Protocol: selecting one of the crystals of three elements by its reflectance at 589 nm

I want to find, among 13 crystals of three elements, one with a reflectance at 589 nm of 18.30 %, within 0.80 %. I compute the candidates one after another with r2SCAN in VASP. The table below lists the minimum direct gap of each candidate, taken from earlier calculations.

| candidate | structure | minimum direct gap (eV) |
|---|---|---|
| Ca2GeO4 | I4/mmm | 4.438 |
| CuBSe2 | I-42d | 1.719 |
| YAlO3 | cubic perovskite | 4.039 |
| Al2TeS2 | I4_1md | 3.265 |
| TiSnF6 | Fm-3m | 2.735 |
| ScB3N4 | P-43m | 3.960 |
| CaAg2S2 | P-3m1 | 1.263 |
| VTlF8 | Amm2 | 2.659 |
| TlSbF8 | Amm2 | 2.182 |
| HfPbO3 | cubic perovskite | 2.929 |
| Mg3ZnS4 | P-43m | 3.588 |
| HfGeO3 | cubic perovskite | 2.162 |
| PbTiO3 | cubic perovskite | 1.942 |

Guide for the search: among crystals of three elements, earlier results show that a larger minimum direct gap mostly comes with a lower reflectance at 589 nm.

I start with HfPbO3. Its reflectance at 589 nm comes out as 19.21 %. The value is above the target. I move to Al2TeS2, whose minimum direct gap is larger (3.265 eV), and obtain 18.71 %. That matches the target of 18.30 % within the tolerance, and I stop after two runs.